Which of 10 crystals that contain gallium has a minimum direct gap of 2.94 eV, within 0.10 eV? The minimum direct gap is calculated with r2SCAN-L in VASP, one candidate at a time. Candidates and their volume per atom, known from earlier calculations:

```
candidate,volume per atom (Å³)
GaAlN2 (R-3m),8.9
AlGa2InAs4 (P-42m),24.3
GaInN2 (R-3m),11.1
Ga2CdSiAs4 (I-42m),23.6
Ga2CdGeAs4 (I-42m),24.3
TiGaAu (half-Heusler),18.7
Ga4C3 (R-3m),12.5
Al2GaAs3 (P3m1),22.9
AlGa2InP4 (P-42m),21.6
ZrGaAu (half-Heusler),20.7
```

The choice is guided by earlier results for crystals that contain gallium: where the volume per atom is larger, the minimum direct gap is mostly smaller. For ZrGaAu, the first candidate, the result is 0.71 eV. Below the target. A smaller volume per atom is tried with GaAlN2 (8.9 Å³), which gives 3.15 eV. Joining the last two results by a straight line points to a volume per atom of about 9.9 Å³. Among the rest, GaInN2, at 11.1 Å³, is closest. Its result is 0.89 eV. Outcome: no match. The results and the search rule set a window for volume per atom from 8.9 Å³ to 11.1 Å³. No untried candidate lies in the window. The closest result was 3.15 eV, for GaAlN2.